Which of 14 crystals of two elements has a volume per atom of 25.09 Å³, within 0.60 Å³? To find out, we calculate the volume per atom of one candidate after another with PBEsol in ABINIT 10.8.3. For all candidates, the mean atomic mass is known in advance. The values are as follows.

| candidate | structure | mean atomic mass (u) |
|---|---|---|
| CuF2 | P4/mmm | 34 |
| PbS | Cmcm | 120 |
| PtS2 | CdI2 type | 86 |
| CaC2 | I4/mmm | 21 |
| InPd | CsCl type | 111 |
| HfTe2 | CdI2 type | 145 |
| CsBr | CsCl type | 106 |
| PbO | Pbcm | 112 |
| InP | zinc blende | 73 |
| TiSe2 | CdI2 type | 69 |
| GaN | wurtzite | 42 |
| NbRh | Pmma | 98 |
| HfBe2 | P6/mmm | 66 |
| Al2Cu | P4/mmm | 39 |

For crystals of two elements, previous results indicate that the volume per atom is mostly larger where the mean atomic mass is higher. This trend is used to choose candidates. We start with Al2Cu, which gives 15.79 Å³. This is too low, so a crystal with a higher mean atomic mass is next: PtS2, whose mean atomic mass is 86 u. It gives 17.42 Å³. To bring the value up, we go to a higher mean atomic mass. The candidate PbO, at 112 u, gives 19.89 Å³. The result lies below the target. We therefore move to a higher mean atomic mass and calculate HfTe2 (145 u), which yields 28.97 Å³. From a linear estimate through the last two results, the target lies near a mean atomic mass of 131 u. The closest remaining candidate is PbS, at 120 u, which gives 25.19 Å³. This crystal therefore meets the requirement, which completes the search.